In this exercise, the strain along [100] under uniaxial stress is varied until the mean nearest-neighbour distance of Li4ZrS3O (Cmc2_1) equals 2.154 Å within 0.001 Å. The values are calculated with PBE using VASP. Calculations are available only at the following settings: -1.6, -0.8, 0, +0.8 and +1.6 %.

We begin at −0.8 %, which yields 2.158 Å.
As the value found so far is too high and stretching a crystal usually moves its atoms apart, the search continues with −1.6 %. The result at this setting is 2.154 Å.
The result is within the tolerance, so the target of 2.154 Å is met and no further runs are needed.